At which biaxial strain in its plane does the minimum direct gap of Mo3Te2Se3S (single layer) come to 1.949 eV, within 0.006 eV? We answer this with calculations using HSE06@PBE in GPAW 26.7.0. We take the crystal structures as relaxed with PBEsol and do not relax them again. The setup permits runs at -0.5, 0, +0.5 and +1 %. No intermediate or further settings enter the calculation.

At +0.5 %, the first calculation yields 1.906 eV. We are below the target and do not yet know the direction, so we probe +1 %. The result is 1.854 eV.

Drawing a straight line through the last two results, we expect the target at about +0.09 %. The run at 0 %, the nearest setting, yields 1.948 eV. This lies within the tolerance, and the search ends after three runs.